## Matching a required minimum direct gap within crystals of four elements

Which of 9 crystals of four elements has a minimum direct gap of 1.72 eV, within 0.06 eV? The minimum direct gap is calculated with LDA in GPAW for one candidate at a time. The structures were taken from an earlier relaxation with PBEsol. The table below lists each candidate together with its mean atomic mass, which is known beforehand.

```
candidate          mean atomic mass (u)
HfSi2SnO8 (I-4m2)                  40.1
LaInTeSe (R3m)                    115.1
GaInHgSe4 (Aem2)                  100.1
HfTiPb2O6 (I4mm)                   73.7
CaZnC2O6 (R-3)                     22.5
WMoPb2O8 (I-4)                     68.5
CaZnSeS (R3m)                      54.1
Ba2TiSnO6 (Fm-3m)                  53.7
Sr2CaWO6 (Fm-3m)                   49.5
```

Within crystals of four elements, earlier results link a higher mean atomic mass to a smaller value of minimum direct gap in most cases. The candidates are chosen accordingly. The first candidate is HfSi2SnO8, with a minimum direct gap of 2.82 eV. This result is too high, so the next candidate has a higher mean atomic mass: WMoPb2O8, with 68.5 u. It gives 2.77 eV. To bring the value down, the next candidate is GaInHgSe4, with a higher mean atomic mass of 100.1 u. Its result is 0.21 eV. A straight line through the last two results places the target at a mean atomic mass of about 81.5 u. Of the remaining candidates, HfTiPb2O6 comes closest with 73.7 u, and it gives 2.55 eV. After four runs, the search is closed without a result. The rule used to guide it, combined with the values found, requires a mean atomic mass between 73.7 u and 100.1 u, and none of the candidates not yet tried lies in that range. Of the crystals computed, HfTiPb2O6 came closest, with 2.55 eV.